The aim is to find, among 9 crystals with the antifluorite structure, a crystal whose band gap equals 2.9 eV to within 0.1 eV. Candidates are evaluated successively by HSE06@PBE calculations with GPAW. Structural relaxation preceded the present calculations and was carried out with PBEsol.

Known values of mean atomic mass for the candidates are given below.

<table>
<tr><th>candidate</th><th>mean atomic mass (u)</th></tr>
<tr><td>Na2S</td><td>26.01</td></tr>
<tr><td>Ca2Si</td><td>36.08</td></tr>
<tr><td>Rb2Se</td><td>83.30</td></tr>
<tr><td>Li2Te</td><td>47.16</td></tr>
<tr><td>K2O</td><td>31.40</td></tr>
<tr><td>Rb2Te</td><td>99.51</td></tr>
<tr><td>Cs2O</td><td>93.94</td></tr>
<tr><td>K2S</td><td>36.75</td></tr>
<tr><td>Li2S</td><td>15.31</td></tr>
</table>

As earlier results for crystals with the antifluorite structure show, candidates whose mean atomic mass is higher usually have a band gap that is smaller. The search is steered by this trend. The initial candidate, K2S, returns a band gap of 3.4 eV. This result is too high, so a crystal with a higher mean atomic mass is chosen next: Li2Te, with a mean atomic mass of 47.16 u. It gives 3.1 eV. The value lies above the target. The next candidate, Rb2Se, has a higher mean atomic mass of 83.30 u and gives 2.7 eV. The search ends without a crystal meeting the target of 2.9 eV. Given the computed values and the selection rule, a suitable crystal should have a mean atomic mass in the range 47.16 u to 83.30 u, yet no untried candidate lies in that range. The nearest value, 2.7 eV, was obtained for Rb2Se.